I searched for the thickness of a film with (100) faces that gives TaNbN2 (Imm2) a density of states near the Fermi level of 0.561 states/eV per atom, accepting a deviation of 0.020 states/eV per atom. All runs used PBE with VASP. Please keep in mind that only 4.4, 5.9, 7.4 and 8.9 Å can be computed. Intermediate settings are not accessible.

At 7.4 Å, the calculation gives 0.517 states/eV per atom.

The value is below the target. Since one point does not indicate the direction, I tried 4.4 Å next, which gave 0.915 states/eV per atom.

The next setting, 5.9 Å, lies between 4.4 Å and 7.4 Å, whose results bracket the target. It gave 0.567 states/eV per atom.

That is close enough to the target of 0.561 states/eV per atom, and the search concludes after three runs.